# Which pressure brings LiAl (Fd-3m) to the desired phonon-limited resistivity at 300 K

The question was at which pressure the phonon-limited resistivity at 300 K of LiAl (Fd-3m) comes to 30.5 μΩ cm, within 0.4 μΩ cm. I answered it by calculations with r2SCAN in the unnamed plane-wave code. The calculations can only be carried out at 0, 5, 10 and 15 GPa, so the answer is limited to these settings.

I began at 10 GPa, which gave 32.3 μΩ cm.

Since the value was too high and the direction was not yet known, I made a second run at 0 GPa, obtaining 39.3 μΩ cm.

The value moved the wrong way. Going instead to 15 GPa, on the opposite side, gave 30.3 μΩ cm.

With this result the target is met within the tolerance, after three runs.